I ask which of 10 crystals of space group Cmc2_1 that contain oxygen has a minimum direct gap of 2.1 eV, within 0.1 eV, and calculate the minimum direct gap one candidate at a time with PBE in SIESTA.

The following table lists the mean atomic mass of all candidates, which is known beforehand.

| candidate | mean atomic mass (u) |
|---|---|
| LaAsO4 | 46.30 |
| LaSbO4 | 54.11 |
| K2SiO3 | 25.71 |
| NaCuO2 | 29.63 |
| Li2GeO3 | 22.42 |
| ScTaO4 | 48.32 |
| Ti2N2O | 27.95 |
| Na2SiO3 | 20.34 |
| Li2SiO3 | 14.99 |
| Sc2SiO5 | 24.75 |

In earlier results for crystals of space group Cmc2_1 that contain oxygen, candidates with a higher mean atomic mass mostly showed a smaller minimum direct gap. I choose the next candidate accordingly.

I start with Sc2SiO5, whose minimum direct gap comes out as 3.9 eV. The result exceeds the target. I therefore choose LaAsO4, whose mean atomic mass is higher at 46.30 u, and obtain 2.0 eV. This crystal matches the target of 2.1 eV within the tolerance, so it is the one I was looking for. The search took two runs.